Using LDA in GPAW, we look for the biaxial strain in its plane that brings the mean nearest-neighbour distance of Hf3TaSe5S3 (single layer) to 2.5311 Å, within 0.0006 Å. Now, runs can be done at 0, +0.5, +1 and +2 %, but not at any other setting.

Beginning at 0 %, the result is 2.5264 Å. The value so far is too low, and since stretching a crystal usually moves its atoms apart, the next setting to try is +1 %, which gives 2.5325 Å.

So the target lies between the results at 0 % and +1 %, and the next run goes at +0.5 %, in between. It gives 2.5294 Å. Neither neighbouring setting does the job. The result for +0.5 % and the one for +1 % bracket the target of 2.5311 Å, but both are outside the tolerance, so the search stops without a match. The nearer one is +1 %, at 2.5325 Å, and interpolating linearly between them puts the target at about +0.77 %.